Biaxial strain in the (100) plane and the strain normal to the plane of BaPI (Cc)

For BaPI (Cc), we look for the biaxial strain in the (100) plane at which the strain normal to the plane equals -1.30 % within a tolerance of 0.30 %. The answer is found by running PBEsol calculations in VASP 6.6.1 at several settings. Calculations in this data set can be run only at -2.4, -1.2, +1.2 and +2.4 %, and no intermediate settings are available.

The initial run is made at -1.2 % and gives 1.48 %.

The value so far was too high, and since a crystal that is stretched in a plane usually gets thinner across it, the search moved to +1.2 %, which gave -1.47 %.

As this lies within the tolerance of the target, the search ended at this point.

The interpolated setting for exactly -1.30 % lies at about +1.06 %.